Selecting among films with (100) faces by ionisation energy

Among 8 films with (100) faces, one with an ionisation energy of 7.378 eV, within 0.080 eV, is sought. Calculations use LDA in VASP, one candidate per run. The table lists the band gap of every candidate, taken from earlier calculations.

| candidate | crystal structure | film | band gap (eV) |
|---|---|---|---|
| GaIn2P3(100) | Imm2 | 4.0 Å | 1.65 |
| Al2O3(100) | C2/m | 5.7 Å | 4.40 |
| Zn3SeS2(100) | Imm2 | 7.6 Å | 2.28 |
| RbGaF4(100) | I-4m2 | 3.7 Å | 4.51 |
| Ga2S3(100) | Imm2 | 5.4 Å | 1.96 |
| GaIn2As3(100) | I-4m2 | 4.2 Å | 1.10 |
| SiGeN2O(100) | P2_1 | 14.3 Å | 3.13 |
| ScInN2(100) | C2/m | 6.8 Å | 1.41 |

Earlier results for films with (100) faces show that those with a larger band gap mostly have a higher ionisation energy. This guides the choice of the next candidate.

First run: SiGeN2O(100), giving 7.029 eV. To raise the value, Al2O3(100) (band gap 4.40 eV, so larger) is tried: 7.278 eV. RbGaF4(100) follows, chosen for its larger band gap of 4.51 eV. Result: 7.994 eV. The search rule, applied to the data collected, narrows the required band gap to between 4.40 eV and 4.51 eV. None of the candidates still untested lies inside these limits. Al2O3(100) came closest, with 7.278 eV. The search is therefore stopped without a crystal that meets the target of 7.378 eV.